## Finding a crystal with a chosen bulk modulus among crystals that contain lead

Among 15 crystals that contain lead, I want one whose bulk modulus is 164.85 GPa, within 5.00 GPa. I run MACE-MPA-0 in MACE, one candidate after another. The formation energy of every candidate is already known from earlier calculations. I list them here.

| candidate | formation energy (eV/atom) |
|---|---|
| Cs2PbCl6 (Fm-3m) | −1.48 |
| SiGe5Sn2Pb2 (C2) | 0.14 |
| SrPb3 (Cu3Au type) | −0.35 |
| Ba4Hf5PbO15 (P4/mmm) | −3.36 |
| Ca2PbO4 (Pbam) | −2.30 |
| BaHf2PbO6 (Pmm2) | −3.13 |
| Ba2PdPbO4 (I4/mmm) | −1.75 |
| Pb6Te5Se (P-3m1) | −0.45 |
| Ca3PbO4 (C2/m) | −2.57 |
| ScPb2AsO6 (Fm-3m) | −1.91 |
| SnPbB2O6 (R-3) | −2.14 |
| ZrHfPb2O6 (P4/mmm) | −2.62 |
| Si2Ge3Pb2C (Pmm2) | 0.35 |
| Zr10AlSnPb6 (P-31m) | −0.35 |
| RuPbO4 (Cmmm) | −1.02 |

My choice follows earlier results for crystals that contain lead, in which the bulk modulus is mostly lower where the formation energy is higher.

1. ScPb2AsO6 comes first. It gives 153.91 GPa.
2. Too low a result was obtained, and the next candidate, SnPbB2O6, was picked for its lower formation energy of −2.14 eV/atom. Its result is 109.41 GPa.
3. Against expectation, SnPbB2O6 ends up further from the target. Other things besides the formation energy matter. I carry on. As the last result was too low, the search moved to a lower formation energy and took Ba4Hf5PbO15 (−3.36 eV/atom), giving 163.14 GPa.

This crystal fits, which ends the search.